# Which biaxial strain in the (010) plane gives Fe3Co2 (C2/m) the volume per atom we want?

For Fe3Co2 (C2/m), which biaxial strain in the (010) plane gives a volume per atom of 11.47 Å³, within 0.02 Å³? I find out by running PET-OMat-S calculations in UPET 0.3.1. Runs are available at -1, 0, +1 and +2 % and at no other setting.

The first calculation is at +2 %. It gives 11.68 Å³. The value so far is too high. Since stretching a crystal usually gives it more volume, I know which side to search on, and I try +1 % next. It gives 11.57 Å³. According to a linear estimate from the last two runs, about +0.1 % should hit the target. The nearest available choice is 0 %. It yields 11.47 Å³. Close enough: the search finishes here, after three runs in total.